## Finding the biaxial strain in the (001) plane that gives Li3AgH8N4 (I-4) a target in-plane stress

Goal of this workflow: an in-plane stress of −1.0 GPa (within 0.2 GPa) for Li3AgH8N4 (I-4), reached by adjusting the biaxial strain in the (001) plane. Each run is a PBEsol calculation in VASP 6.6.1. Only the following settings are available for runs: -3, -1.5, +1.5 and +3 %.

The first run, at −3 %, gives −1.9 GPa. The current result is too low. It is known that more stretching needs more tensile stress, so the search continues with +1.5 %. This gives 0.7 GPa. A straight line through the last two runs reaches the target at about −1.4 %. The nearest available setting is −1.5 %, which gives −0.9 GPa. Since the value is within the tolerance, the workflow stops at this point.